Of 12 crystals that contain titanium, we looked for one with a formation energy of -0.326 eV/atom to within 0.050 eV/atom, calculating the formation energy with r2SCAN in GPAW 26.7.0 for one candidate at a time. The volume per atom of each candidate was known from earlier calculations:

```
candidate             volume per atom (Å³)
TiTaNb2Ru4 (Amm2)                    15.48
HfTi7Si8 (Fmmm)                      14.88
TiGe (P6_3/mmc)                      21.33
TiTaCu2 (Heusler)                    14.60
TiVSi2 (Pmmm)                        13.63
Ti3Rh (Cu3Au type)                   15.96
TiSb (rock salt)                     21.73
TiTa2Nb2Ru5 (P4/mmm)                 15.58
Hf2TiMoN4 (P4mm)                     10.88
HfTi4VN6 (P3m1)                       9.76
TiTa2NbSi8 (Pmm2)                    14.79
Hf2Ti4CN (P-3m1)                     15.09
```

For crystals that contain titanium, a larger volume per atom had mostly come with a higher formation energy in earlier results, so the search followed that trend.

The first candidate was TiTa2Nb2Ru5, with a formation energy of -0.411 eV/atom. This was too low, so the next candidate had a larger volume per atom: Ti3Rh, at 15.96 Å³. It gave -0.302 eV/atom. With this result the crystal was identified, and the search was complete.